Selecting one of the gallium-doped crystals that contain germanium by its substitution energy

Which of 15 gallium-doped crystals that contain germanium has a substitution energy of 0.675 eV, within 0.050 eV? We calculate the substitution energy with PBEsol in the unnamed code, one candidate at a time. Here is the change in volume per atom for each candidate, taken from earlier calculations.

```
candidate	crystal structure	defect	change in volume (%)
SiGe3	Pmn2_1	Ga-doped, cell of 32 atoms	0.38
Si2GeO6	C2	Ga-doped, cell of 36 atoms	1.43
Cu2GeSe2S	Imm2	Ga-doped, cell of 30 atoms	-0.43
NiPt3Si3Ge	Pm	Ga-doped, cell of 32 atoms	0.34
PdPtSiGe	P2_1/m	Ga-doped, cell of 32 atoms	-0.29
WSiGe	Amm2	Ga-doped, cell of 24 atoms	-0.08
Ni3IrSi3Ge	Pm	Ga-doped, cell of 32 atoms	0.45
Si2GeSnC2	I-4m2	Ga-doped, cell of 30 atoms	-0.66
Ge9Sn	R3m	Ga-doped, cell of 40 atoms	-1.47
TiVSiGe	Pm	Ga-doped, −0.8% biaxial strain in the (010) plane, cell of 24 atoms	0.23
Ti2Si3Ge	P2	Ga-doped, cell of 36 atoms	0.18
ZnAg2GeTe4	I-4	Ga-doped, cell of 32 atoms	-0.38
Pd2Pt2Si3Ge	Pm	Ga-doped, cell of 32 atoms	-0.27
Pt4Si3Ge	Pm	Ga-doped, cell of 32 atoms	0.27
Si2Ge2SnC	Cm	Ga-doped, cell of 36 atoms	-1.55
```

We use a trend from earlier results. In gallium-doped crystals that contain germanium, the substitution energy is mostly higher when the change in volume per atom is larger.

For Ga-doped Cu2GeSe2S, the first candidate, the substitution energy is -0.944 eV.

Since the result is too low, we choose a crystal with a larger change in volume per atom. This is Ga-doped Si2GeO6, at 1.43 %. Its result is 2.123 eV.

A straight line through the last two results reaches the target at a change in volume per atom near 0.55 %. The closest candidate still left is Ga-doped Ni3IrSi3Ge (0.45 %), which gives 0.349 eV.

The search ends here without a match. The results so far and the search rule place the wanted change in volume per atom between 0.45 % and 1.43 %. No untried candidate falls in that range. The closest result is that of Ga-doped Ni3IrSi3Ge, at 0.349 eV.